### Finding the biaxial strain in the (0001) plane that gives Ca5As3H (P6_3/mcm) a target mean nearest-neighbour distance

The question here is at which biaxial strain in the (0001) plane the mean nearest-neighbour distance of Ca5As3H (P6_3/mcm) reaches 2.840 Å, within 0.003 Å, and we answer it with MACE-MPA-0+D3(BJ) calculations in MACE 0.3.16. Only the settings -2, -1, 0, +1 and +2 % are available for runs, so the search is limited to these.

The first run, at -2 %, gives 2.787 Å. Our current value is too low. Physics points the way here: stretching a crystal usually moves its atoms apart. Following that, we moved to 0 % and obtained 2.821 Å. A linear estimate based on the last two runs suggests about +1.1 %, so the next run is at +1 %, which comes out at 2.838 Å. This lies within the tolerance of the target, so the search ends here, after three runs.